# Candidates among crystals that contain scandium for a specified maximum zone-centre phonon frequency without LO shift

Question: which of 13 crystals that contain scandium reaches a maximum zone-centre phonon frequency without LO shift of 660 cm⁻¹, within 20 cm⁻¹? I compute candidates one by one using MACE-MPA-0 in MACE. Earlier calculations supply the following volumes per atom for the candidates.

| candidate | structure | volume per atom (Å³) |
|---|---|---|
| ScZnAuC2 | P-4m2 | 14.8 |
| LaScInBiO6 | Pm | 15.2 |
| ScGa4InN6 | P3m1 | 12.8 |
| Mg2Sc6C | Fm-3m | 22.0 |
| ScPbSe2I | I-4m2 | 35.7 |
| YSc2AlN4 | R3m | 11.5 |
| ScNbO4 | P2_1 | 11.3 |
| ScPb2AsO6 | Fm-3m | 12.7 |
| ScTaCO | P-6m2 | 11.3 |
| LuScTa2O8 | I-4 | 11.7 |
| Ca2ScRuO6 | Fm-3m | 12.7 |
| La3ScO6 | Cm | 16.8 |
| YScN2 | P4/mmm | 13.3 |

For crystals that contain scandium, earlier results show volume per atom and maximum zone-centre phonon frequency without LO shift mostly moving in opposite directions: a larger volume per atom usually means a lower maximum zone-centre phonon frequency without LO shift. I pick candidates accordingly. I start with ScPbSe2I, which gives 212 cm⁻¹. Since the value falls short, I move to a smaller volume per atom and choose LaScInBiO6 (15.2 Å³). The result is 613 cm⁻¹. Drawing a straight line through the last two points, I expect the target at a volume per atom of roughly 12.8 Å³. I pick ScGa4InN6 (12.8 Å³) and get 664 cm⁻¹. This crystal meets the target, which ends the search after three runs.